### CoSi2 (fluorite): biaxial strain in the (110) plane needed for a given density

The biaxial strain in the (110) plane is sought at which the density of CoSi2 (fluorite) comes to 5.01 g/cm³, to within 0.01 g/cm³. Runs use r2SCAN with the unnamed code. The answer is limited to the computed settings, which are 0, +1, +2 and +3 %.

A first calculation at +3 % yields 4.95 g/cm³. The current result is too low, and stretching a crystal usually lowers its density. The search therefore moves to +2 %. This gives 4.99 g/cm³. Continuing in the same direction, the run at 0 % gives 5.09 g/cm³. With the target between the values at 0 % and +2 %, +1 % is tried next and gives 5.04 g/cm³. Between the neighbouring settings +1 % and +2 %, the result crosses the target of 5.01 g/cm³, but both values miss the tolerance. Closest is +2 %, giving 4.99 g/cm³. A straight line through the two results meets the target at roughly +1.6 %.